For SnO2 (rutile) we are looking for the share of Sn replaced by Si that gives a bulk modulus of 212.2 GPa, with a tolerance of 5.0 GPa. The calculations use PET-OMAD-S in UPET 0.3.1. Keep in mind that runs are possible only at 0, 25, 50, 75 and 100 %, and at no other setting.

The first run is at 100 %, and it gives 281.1 GPa. Starting at the edge of the available settings gave a value above what we want. Nothing lies past that edge, so the search can only continue inward, with 75 %. That run gives 252.2 GPa. From the last two runs, a linear estimate says about 40 %. We go to 50 %, as close as we can get, and the result is 211.9 GPa. Close enough, so no further runs are needed.